The Debye temperature is to be 218.54 K, within 20.00 K, for one of 13 crystals of three elements. Candidates are calculated singly with PET-OMat-S, using UPET 0.3.1. The following table lists the mean nearest-neighbour distance for each candidate, taken from earlier calculations.

```
candidate          mean nearest-neighbour distance (Å)
TaNb3Mo2 (P-3m1)                                 2.802
Ga4B3Sb7 (R3m)                                   2.446
CaCuBi (P6_3mc)                                  2.869
Ce2AsN (R-3m)                                    2.671
Mg3NiC4 (Immm)                                   1.820
V3CN2 (C2/m)                                     2.036
Pt2WSi3 (Pmc2_1)                                 2.454
ZrSi5N8 (R-3m)                                   1.854
TiAl6Ni (C2/m)                                   2.659
Al3Ga3Fe2 (P2/m)                                 2.374
HfSiC2 (R3m)                                     1.982
TiGa5Fe2 (I4/mmm)                                2.612
Ti3VSi8 (Amm2)                                   2.486
```

For crystals of three elements, earlier results show the Debye temperature is mostly lower where the mean nearest-neighbour distance is larger. That points the way.

Candidate 1 is ZrSi5N8, with a Debye temperature of 1016.00 K. Too high, so CaCuBi is tried next, with its larger mean nearest-neighbour distance of 2.869 Å. Result: 228.79 K. This crystal therefore meets the requirement, which ends the search.